At which thickness of a film with (110) faces does the density of states near the Fermi level of TiRu (CsCl type) reach 0.633 states/eV per atom, within 0.004 states/eV per atom? r2SCAN calculations in VASP are used to find out. The calculations start from structures that had already been relaxed with PBE. Calculations are available only at 4.4, 6.5, 8.7 and 10.9 Å.

Starting from 10.9 Å gives 0.626 states/eV per atom.

At the end of the range, the first run fell short of the target. That leaves the settings on one side only. With 6.5 Å, the result is 0.660 states/eV per atom.

The results at 6.5 Å and 10.9 Å bracket the target. A run at 8.7 Å, in between, yields 0.635 states/eV per atom.

That matches the target of 0.633 states/eV per atom within the tolerance, and the search stops here.